The question here is at which pressure the mean nearest-neighbour distance of LaLuAl2O6 (P4/mmm) reaches 2.0007 Å, within 0.0007 Å. We answer it with PBE calculations in Quantum ESPRESSO. Only a fixed set of settings is available for runs, namely 0, 1.5, 3 and 4.5 GPa.

Starting at 0 GPa, we get 2.0101 Å. Given that pressure usually brings the atoms closer together, and with the last value too high, the search moves on to 1.5 GPa. That run gives 2.0052 Å. From a straight line through the last two points, the target should be at roughly 2.9 GPa. At 3 GPa, the nearest setting, we get 2.0005 Å. With that, the result is inside the tolerance and no further runs are needed.